Crystals that contain silicon: screening for a given density

This page records a search among 11 crystals that contain silicon for a density of 5.967 g/cm³ (tolerance 0.200 g/cm³). Calculations were done one by one with r2SCAN in VASP 6.6.1.

I had the mean atomic mass for every candidate beforehand. Here it is:

| candidate | mean atomic mass (u) |
|---|---|
| Zn4SiSnO8 (F-43m) | 38.31 |
| Zr2Pd12Si3Ge (P-6) | 89.80 |
| Si2GeN4 (spinel) | 26.40 |
| Si3P4 (P-43m) | 29.74 |
| HfSiGe2O8 (Cmmm) | 39.99 |
| CaAl2Si2 (P-3m1) | 30.04 |
| Zn4SiGeSn2N8 (P1) | 44.48 |
| HfSi2N4 (Imma) | 41.53 |
| SnGeSiC (P3m1) | 57.86 |
| W2Si3C5 (I-4m2) | 51.20 |
| TiSi2O6 (C2/c) | 22.23 |

Earlier results for crystals that contain silicon show that those with a higher mean atomic mass mostly have a higher density. I used this to guide the choice.

First candidate: TiSi2O6, with 3.164 g/cm³.

Since the result is below the target, I picked Zn4SiGeSn2N8, with a higher mean atomic mass of 44.48 u. Its result is 6.099 g/cm³.

That matches the target of 5.967 g/cm³ within the tolerance, so this crystal is the one, found after two runs.